## Target density: a search among crystals that contain germanium

Among 15 crystals that contain germanium, we want one whose density is 6.2 g/cm³, within 0.3 g/cm³. The density is calculated for each candidate in turn, with MACE-MPA-0 in MACE.

We already have the mean atomic mass for all candidates, as shown in the table.

| candidate | structure | mean atomic mass (u) |
|---|---|---|
| SrGeO3 | cubic perovskite | 42 |
| Ge2O3 | P2_1/c | 39 |
| Fe2SiGe | P2_1 | 53 |
| WSiGe | Fmm2 | 95 |
| Ti2GeSnO8 | Pmmm | 35 |
| Mg2Cu2SiGeO8 | Imm2 | 29 |
| Ta12GaGe3 | Fm-3 | 154 |
| Cr2GeC | P6_3/mmc | 47 |
| Y2Re4SiGeC2 | Amm2 | 105 |
| Ge4SnPb | P2_1 | 103 |
| Mn4FeCoGe2 | P-4m2 | 60 |
| Si5GeSb8 | Pm | 85 |
| CdCu2GeTe4 | Ama2 | 103 |
| Mn2SiGe | P2_1 | 53 |
| GeO2 | I-42d | 35 |

Earlier results for crystals that contain germanium show that a higher mean atomic mass mostly goes with a higher density. We use that to guide the choice. The first candidate is Ti2GeSnO8, and its density comes out at 5.2 g/cm³. Too low. Next is Cr2GeC, whose mean atomic mass is higher at 47 u, and it gives 7.1 g/cm³. A straight line through the last two results puts the target at a mean atomic mass of about 41 u. Of the crystals left, SrGeO3 comes nearest, at 42 u, and it gives 6.0 g/cm³. That matches the target of 6.2 g/cm³, and the search ends with this crystal.